# Searching crystals of space group P3m1 for a given band gap

The goal: among 12 crystals of space group P3m1, find a band gap of 1.665 eV. Within 0.070 eV is fine. The band gap comes from HSE06@PBE, run in GPAW, candidate by candidate. The structures weren't relaxed with the same method. That was done beforehand with r2SCAN.

What we know going in is the mean atomic mass of every candidate:

| candidate | mean atomic mass (u) |
|---|---|
| Mg3TeSeS | 51.9 |
| ZnPbTeSe | 119.8 |
| Si3SnO8 | 27.6 |
| HgPbTeSe | 153.6 |
| Zn2HgS3 | 71.3 |
| MgHg2S3 | 86.9 |
| CdPbTeSe | 131.5 |
| LaYIn2O6 | 55.3 |
| Zn7CdO8 | 43.6 |
| SiGe2 | 57.8 |
| Al2Ga3InP6 | 47.0 |
| AlGaIn6N8 | 56.1 |

Here is a useful trend. Among crystals of space group P3m1, when the mean atomic mass is higher, the band gap is mostly smaller. Earlier results show this. We follow it.

1. Start with Si3SnO8. It comes out at 5.158 eV.
2. The value is too high, so we move to a higher mean atomic mass. We take CdPbTeSe (131.5 u) and get 1.169 eV.
3. The straight line through the last two results hits the target near 118.6 u in mean atomic mass. Of the crystals left, ZnPbTeSe is nearest, with 119.8 u. It comes out at 1.177 eV.
4. That's below the target. We go for a lower mean atomic mass: MgHg2S3, with 86.9 u. Result: 1.151 eV.
5. The rule of thumb didn't hold for MgHg2S3. Its result is further from the target. The mean atomic mass alone doesn't decide it. We carry on. To bring the value up, we take Zn2HgS3, which has a lower mean atomic mass (71.3 u). This gives 1.309 eV.
6. Linear estimate: a mean atomic mass of about 36.2 u. Closest remaining: Zn7CdO8, at 43.6 u. Value: 1.691 eV.

That is within the tolerance of the target. So we have found it, after six runs.